Using PBEsol in VASP, we looked for the pressure at which the lattice parameter c of AlCuO2 (P6_3/mmc) comes to 11.248 Å, allowing a deviation of 0.006 Å. The available runs are restricted to 0, 4, 8 and 12 GPa, and intermediate settings were not computed.

At 0 GPa, the starting point, the result is 11.285 Å. Given that pressure usually shortens the lattice parameters, a value that is too high points toward 8 GPa, and the run there gave 11.208 Å.

From a straight line through the two latest points, the target should lie at about 3.8 GPa. The closest setting, 4 GPa, gives 11.244 Å. The target, 11.248 Å, is thus reached within the tolerance after three runs, and the search ends.